### Finding the biaxial strain in the (001) plane that gives SiSn3C4 (P-43m) a chosen strain normal to the plane

For SiSn3C4 (P-43m), we look for the biaxial strain in the (001) plane that gives a strain normal to the plane of 1.271 % within 0.100 %. The strain normal to the plane is calculated with LAK, using VASP. Only the following settings can be used in a run: -1.6, -0.8, +0.8 and +1.6 %.

Run 1 is at -0.8 % and gives 0.624 %. The next run uses -1.6 % and gives 1.239 %. This choice follows from two facts: the value so far is too low, and a crystal that is stretched in a plane usually gets thinner across it. The result meets the target of 1.271 % within the tolerance. The search stops here.